We wish to know the strain along [111] under uniaxial stress at which the volume per atom of Ti3Sn (Cu3Au type) comes to 17.978 Å³, give or take 0.009 Å³. Calculations with r2SCAN, carried out in the unnamed code, will settle the question. The calculations can be carried out only at the following settings: -0.5, 0, +0.5 and +1 %.

The opening run is made at 0 %, and it returns 17.925 Å³. As the current value is too low and stretching a crystal usually gives it more volume, the search moves to +1 %. This gives 18.041 Å³.

A linear estimate from the last two runs puts the target at roughly +0.46 %. The nearest setting we can use is +0.5 %, and there the result is 17.983 Å³. This is within the tolerance, so the search stops here.